Worked exercise: searching films with (001) faces that contain oxygen for a given electron affinity

Which of 11 films with (001) faces that contain oxygen has an electron affinity of 4.663 eV, within 0.100 eV? The electron affinity is calculated with PBE in SIESTA, one candidate at a time. The crystal structures used here had been relaxed beforehand with PBEsol. Earlier calculations give the band gap of each candidate, listed in the table below.

<table>
<tr><th>candidate</th><th>crystal structure</th><th>film</th><th>band gap (eV)</th></tr>
<tr><td>ZrGeO4(001)</td><td>I4_1/a</td><td>5.3 Å</td><td>3.600</td></tr>
<tr><td>Al2O3(001)</td><td>C2/m</td><td>21.9 Å</td><td>2.931</td></tr>
<tr><td>Al4GeO8(001)</td><td>C2/m</td><td>15.1 Å</td><td>2.004</td></tr>
<tr><td>TiGeO4(001)</td><td>P-42_1m</td><td>17.6 Å</td><td>1.434</td></tr>
<tr><td>ZnSnO3(001)</td><td>C2/m</td><td>15.1 Å</td><td>1.753</td></tr>
<tr><td>RuWO4(001)</td><td>P-42_1m</td><td>5.7 Å</td><td>0.424</td></tr>
<tr><td>ZrO2(001)</td><td>P4_2/mnm</td><td>4.8 Å</td><td>2.491</td></tr>
<tr><td>BiVO4(001)</td><td>I4_1/a</td><td>8.7 Å</td><td>1.974</td></tr>
<tr><td>ZnWO4(001)</td><td>–</td><td>7 Å, O at the surface</td><td>2.208</td></tr>
<tr><td>TiO2(001)</td><td>I4_1/amd</td><td>9.6 Å</td><td>1.448</td></tr>
<tr><td>KClO4(001)</td><td>Pnma</td><td>10.9 Å</td><td>5.781</td></tr>
</table>

Since earlier results for films with (001) faces that contain oxygen show the electron affinity mostly falling as the band gap rises, we choose candidates with this in mind.

We start with ZrO2(001). The calculation gives 1.940 eV. We are below the target, so we move to RuWO4(001), with a smaller band gap of 0.424 eV. Its result is 4.726 eV. That matches the target of 4.663 eV, and the search is complete.